The lattice parameter a of NbC (rock salt) should reach 4.4510 Å, within 0.0020 Å. The pressure needed for this is found from PBE calculations in CP2K 2026.2. Calculations are available only at the following settings: 0, 2.5, 5, 7.5 and 10 GPa.

Starting at 7.5 GPa, the value comes out as 4.4620 Å. The value so far is too high. Since pressure usually shortens the lattice parameters, the next run uses 10 GPa, which gives 4.4509 Å. This is within the tolerance, which ends the search after two runs.